### Search for the biaxial strain in the (001) plane that yields a target volume per atom in Ta3Cr3W2N4 (P4mm)

The biaxial strain in the (001) plane required for the volume per atom of Ta3Cr3W2N4 (P4mm) to reach 11.203 Å³, within a tolerance of 0.040 Å³, is located by a series of PET-OMAD-S runs in UPET. The accessible settings were limited to -1.2, 0, +1.2 and +2.4 %, and no intermediate values were considered.

At 0 %, a value of 11.114 Å³ is obtained.

Because stretching a crystal usually gives it more volume and the current value was too low, +1.2 % was chosen for the next run, giving 11.300 Å³. No setting meets the tolerance. The neighbouring settings 0 % and +1.2 % give results either side of the target of 11.203 Å³, but neither lies close enough. The nearer is 0 %, with 11.114 Å³, and a straight line between the two results reaches 11.203 Å³ at about +0.6 %.